Target density for Al2SbAs (P3m1): scan of biaxial strain in the (0001) plane

Which biaxial strain in the (0001) plane gives Al2SbAs (P3m1) a density of 4.165 g/cm³ within 0.010 g/cm³? Runs with WC in Quantum ESPRESSO 7.5 answer this. Only the settings -3, -2, -1 and 0 % are available for runs.

At 0 %: 4.012 g/cm³.

The value so far is too low. Since stretching a crystal usually lowers its density, the next setting is −1 %, which gives 4.074 g/cm³.

A straight line through the last two results points to about −2.5 %. The nearest setting, −2 %, gives 4.136 g/cm³.

Moving further the same way, to −3 %, gives 4.200 g/cm³.

The target 4.165 g/cm³ lies between the results for −3 % and −2 %, yet both miss the tolerance. The nearest is −2 %, at 4.136 g/cm³. Interpolating linearly gives roughly −2.5 %.